Wanted is the pressure at which the lattice parameter a of LiTaO3 (R-3c) comes to 5.1371 Å, give or take 0.0070 Å. The answer comes from calculations with PBEsol in Quantum ESPRESSO 7.5. The available settings are limited to 0, 4, 8, 12 and 16 GPa.

The search begins at 0 GPa, which gives 5.1836 Å. So far the value is too high. It is known that pressure usually shortens the lattice parameters. This points to 4 GPa as the next setting. The result is 5.1418 Å. This is within the tolerance. The search ends.